A target effective hole mass among crystals that contain gallium

We calculate the effective hole mass of 12 crystals that contain gallium one by one with r2SCAN+D3(BJ) in VASP 6.6.1 until one reaches 0.12 mₑ within 0.01 mₑ. Before these calculations, the crystal structures are relaxed with r2SCAN. The table below collects the band gap of every candidate from earlier calculations.

| candidate | band gap (eV) |
|---|---|
| AlGa2As3 (Pm) | 1.33 |
| MgZnGa2In2O8 (Pm) | 2.16 |
| Al3Ga3Sb2As4 (Cm) | 1.05 |
| Al2GaIn3As6 (Pm) | 0.72 |
| AlGaInAs3 (Pm) | 0.88 |
| AlGaIn4As6 (Cm) | 0.45 |
| AlGaInSbAs2 (C2) | 0.52 |
| Ga3In2As4P (R3m) | 0.39 |
| Al2Ga3InAs6 (Pm) | 1.03 |
| Ga5As4P (R3m) | 1.13 |
| Al2Ga2InAs5 (Cm) | 1.28 |
| AlGa5Sb2As4 (P1) | 0.69 |

For crystals that contain gallium, earlier results link a larger band gap to a mostly larger effective hole mass, and the search relies on this link. The search starts at Al2GaIn3As6, whose effective hole mass is 0.14 mₑ. To bring the result down, we take a crystal with a smaller band gap, namely AlGaInSbAs2 at 0.52 eV. Its result is 0.11 mₑ. This crystal is the one the search looks for, so it ends here.